What strain along [11-20] under uniaxial stress gives TiS (NiAs type) the volume per atom we want?

The question here is which strain along [11-20] under uniaxial stress brings the volume per atom of TiS (NiAs type) to 14.779 Å³, within 0.020 Å³. We answer it with PBE calculations in VASP. The possible settings are -1.5, 0, +1.5 and +3 %. Runs at other values are not an option.

At 0 %, the first calculation comes out at 14.877 Å³. The value so far is too high. Since stretching a crystal usually gives it more volume, the next setting to try is -1.5 %, which gives 14.772 Å³.

That is close enough, and the search ends. If we interpolate between the runs, exactly 14.779 Å³ falls at about -1.40 %.